Using PET-OMat-S in UPET, I searched for the pressure at which the lattice parameter c of Zr5Si2C3 (R-3m) equals 48.546 Å, within a tolerance of 0.050 Å. Only the settings 0, 3, 6 and 12 GPa can be run, and no values in between.

The calculation at 0 GPa, the first of the series, gave 48.826 Å.

With the result too high, I relied on the fact that pressure usually shortens the lattice parameters. That points towards 3 GPa, which gave 48.532 Å.

With this result the target is met within the tolerance, after two runs.

Between the runs, exactly 48.546 Å would lie at about 2.86 GPa, by interpolation.